## Volume per atom of Al3AsPN (P3m1) as a function of strain along [0001] under uniaxial stress

The aim is to find the strain along [0001] under uniaxial stress for which Al3AsPN (P3m1) has a volume per atom of 17.634 Å³, with a tolerance of 0.020 Å³. Each run is a calculation with r2SCAN+D4 in VASP 6.6.1. Results can be looked up for the settings -2.4, -1.2, 0, +1.2 and +2.4 %, but not for any intermediate setting.

The first run, at -2.4 %, gives 17.192 Å³. Given that the value is too low and that stretching a crystal usually gives it more volume, the appropriate next setting is 0 %. It yields 17.395 Å³. A linear estimate from the last two runs puts the target near +2.8 %. We use the closest available setting, +2.4 %, and get 17.625 Å³. This is within the tolerance, so the search stops here.